Finding a crystal with a chosen mean nearest-neighbour distance among crystals of three elements

Among 11 crystals of three elements, one with a mean nearest-neighbour distance of 2.126 Å (tolerance 0.030 Å) is sought. Candidates are calculated one after the other with PBEsol in the unnamed plane-wave code. Known values of the mean atomic mass for the candidates are collected in this table.

| candidate | structure | mean atomic mass (u) |
|---|---|---|
| Ga3B2As5 | R3m | 60.5 |
| Ti2VC3 | P-3m1 | 30.5 |
| FeAl2O4 | spinel | 24.8 |
| LiCo2O4 | Imma | 27.0 |
| Mg6CdO7 | R-3m | 26.4 |
| ZrTi3C4 | Cmmm | 35.4 |
| Mg5Sn2O7 | C2/m | 33.6 |
| ScCuSe2 | I-42d | 66.6 |
| Pd2TeSe3 | P2_1 | 96.2 |
| Cd2SnS3 | P-3m1 | 73.3 |
| Pr2SeO2 | P-3m1 | 78.6 |

Earlier results for crystals of three elements show that those with a higher mean atomic mass mostly have a larger mean nearest-neighbour distance. This guides the choice of the next candidate. The search begins with LiCo2O4. Its calculated mean nearest-neighbour distance is 1.836 Å. This is too low, so a crystal with a higher mean atomic mass is next: Ga3B2As5, whose mean atomic mass is 60.5 u. It gives 2.232 Å. This is too high, so a crystal with a lower mean atomic mass is next: ZrTi3C4, whose mean atomic mass is 35.4 u. It gives 2.173 Å. That is above the target, so we choose Ti2VC3, whose mean atomic mass of 30.5 u is lower. It gives 2.107 Å. This is the crystal that was looked for, so the search ends here.